Selection of a crystal by density from crystals that contain tin

Which of 10 crystals that contain tin has a density of 6.44 g/cm³, within 0.20 g/cm³? We calculated the density with PET-OMat-S in UPET 0.3.1, one candidate at a time. The known values of the mean atomic mass for the candidates are given in the following table.

```
candidate       structure  mean atomic mass (u)
InAu2SnSb            P3m1                149.85
Si5Ge6Sn               Pm                 57.91
HfFe5Ge2Sn2            Cm                 84.04
Si3Ge5SnPb             Cm                 77.33
GaCuAg5Sn            Pmm2                 98.92
Cd2SnPb2Te5           R3m                139.59
Zr3Hf3AlSn            R-3                119.35
MnAuSn       half-Heusler                123.54
SiSn                 Fmmm                 73.40
CdFe3Sn               R3m                 79.73
```

For crystals that contain tin, earlier results indicate that the density is mostly higher where the mean atomic mass is higher. The search made use of this relation.

1. The first candidate, Si5Ge6Sn, gives a density of 4.16 g/cm³.
2. Since the result is too low, GaCuAg5Sn, whose mean atomic mass is higher at 98.92 u, was calculated next, giving 9.28 g/cm³.
3. Linear estimation from the two most recent results points to a mean atomic mass of about 76.17 u. Among the remaining crystals, Si3Ge5SnPb, with 77.33 u, is closest and gave 5.06 g/cm³.
4. A straight line through the two most recent results meets the target at a mean atomic mass near 84.39 u. The nearest remaining candidate, HfFe5Ge2Sn2 with 84.04 u, gives 8.66 g/cm³.
5. Fitting a straight line to the last two points, the target corresponds to a mean atomic mass near 79.90 u. CdFe3Sn, at 79.73 u, is the nearest candidate left and yields 8.28 g/cm³.

With the target set at 6.44 g/cm³, the search did not yield a matching crystal. The rule applied throughout, together with the results obtained, constrains the mean atomic mass of the wanted crystal to lie between 77.33 u and 79.73 u. None of the candidates not yet examined falls in this window, and the best approximation remains Si3Ge5SnPb, with 5.06 g/cm³.